Which of 14 crystals of the Cu3Au type has an elastic constant C44 of 50.0 GPa, to within 3.0 GPa? Calculations with SevenNet-0 in SevenNet, one candidate at a time, answer this.

Earlier calculations provide the mean nearest-neighbour distance for every candidate, shown here.

| candidate | mean nearest-neighbour distance (Å) |
|---|---|
| HfAg3 | 2.97 |
| YAl3 | 3.01 |
| Ni3Sn | 2.64 |
| GaFe3 | 2.59 |
| MnPd3 | 2.78 |
| TiNi3 | 2.55 |
| TiAg3 | 2.92 |
| Fe3Pd | 2.64 |
| FeCo3 | 2.51 |
| TiZn3 | 2.78 |
| CoCu3 | 2.55 |
| YPb3 | 3.46 |
| InPt3 | 2.87 |
| YPt3 | 2.92 |

Among crystals of the Cu3Au type, a larger mean nearest-neighbour distance has mostly gone with a lower elastic constant C44 in earlier results. We use this to choose the next candidate.

1. The search begins with HfAg3, giving 39.5 GPa.
2. The result is too low. Choosing a smaller mean nearest-neighbour distance, we take InPt3, whose mean nearest-neighbour distance is 2.87 Å, and get 48.2 GPa.

The result meets the target of 50.0 GPa, so this is the crystal we wanted.